### Biaxial strain in the (010) plane as a means of setting the in-plane stress of TaW5Mo2 (Pm)

The following runs, performed with MACE-MPA-0 in MACE, seek the biaxial strain in the (010) plane that brings the in-plane stress of TaW5Mo2 (Pm) to −5.32 GPa, with a tolerance of 1.00 GPa. Calculations are available only at the following settings: -2, -1, +1 and +2 %.

The search begins at +1 %, where the result is 4.90 GPa. So far the result is too high. It is known that more stretching needs more tensile stress. The search therefore moves to −1 %, which yields −5.49 GPa. The result is within the tolerance, so no further run is needed. In total, two runs were made.